A search over the biaxial strain in the (010) plane for a target volume per atom of Mg2InAu (Pmm2)

We seek the biaxial strain in the (010) plane at which Mg2InAu (Pmm2) has a volume per atom of 21.7 Å³. A deviation of 0.1 Å³ is accepted. The volume per atom is calculated with PBE, using VASP. The choice of setting is limited. A run can be made at -2, -1, 0, +1 and +2 % only.

At 0 %, the starting point, the value is 21.1 Å³.

So far the result is too low. It is known that stretching a crystal usually gives it more volume. The search therefore moves to +2 %. The value there is 21.7 Å³.

This is within the tolerance. No further run is needed.